The aim is to find, among 11 crystals that contain chromium, one with a density of states near the Fermi level of 0.575 states/eV per atom (tolerance 0.010 states/eV per atom). Candidates are calculated one by one using LDA in FLEUR MaX-R8.1. The crystal structures had been relaxed beforehand with rev-vdW-DF2, not with the method used for these calculations. The mean atomic mass of each candidate is already known and is listed below.

| candidate | structure | mean atomic mass (u) |
|---|---|---|
| NbCrSe2S2 | P3m1 | 61.16 |
| CrAsCl | P3m1 | 54.12 |
| CrPtTe4 | P2/m | 126.25 |
| CrS2 | CdI2 type | 38.71 |
| TaCrSe2S2 | P3m1 | 75.83 |
| CrPCl | P-6m2 | 39.47 |
| Cr2Ge2O5 | P-3m1 | 36.58 |
| CrPtSe4 | P2/m | 93.83 |
| Cr2SbTe2 | P6_3/mmc | 96.19 |
| Cr2BiIBr2 | Pmm2 | 99.95 |
| VCrSe2S2 | P3m1 | 54.17 |

The choice was guided by earlier results for crystals that contain chromium: where the mean atomic mass is higher, the density of states near the Fermi level is mostly lower.

The search begins with CrPtSe4, whose density of states near the Fermi level comes out at 0.453 states/eV per atom. To bring the value up, a candidate with a lower mean atomic mass is needed. TaCrSe2S2, whose mean atomic mass is 75.83 u, gives 0.512 states/eV per atom. On a linear estimate the target corresponds to a mean atomic mass of about 56.61 u. Among those left, VCrSe2S2 lies closest with 54.17 u. Its result is 0.571 states/eV per atom. As this is close enough to the target of 0.575 states/eV per atom, no further crystals were examined.